## Finding a target formation energy among crystals of space group Fmm2

We search 9 crystals of space group Fmm2 for a formation energy of -0.5906 eV/atom, within 0.0090 eV/atom. Each candidate is calculated in turn with BEEF-vdW in VASP. Earlier calculations give the volume per atom of each candidate. The table lists these values.

| candidate | volume per atom (Å³) |
|---|---|
| TiZnCu2Se2S2 | 21.348 |
| ZnCu2SnSe2S2 | 22.663 |
| ZnCu2PbSe2S2 | 23.599 |
| ZrTa3Si2 | 16.894 |
| Pb2SeS3 | 25.758 |
| HfTa3Si2 | 16.733 |
| Ta3NbSi2 | 16.263 |
| Pb2Se3S | 27.663 |
| TiTa3Si2 | 16.015 |

Among crystals of space group Fmm2, earlier results link a larger volume per atom to a higher formation energy in most cases. This guides the search.

1. Pb2SeS3 is calculated first. It gives -0.3782 eV/atom.
2. Too high. The next candidate should have a smaller volume per atom. ZrTa3Si2, at 16.894 Å³, gives -0.5928 eV/atom.

This meets the target of -0.5906 eV/atom, so the search ends here.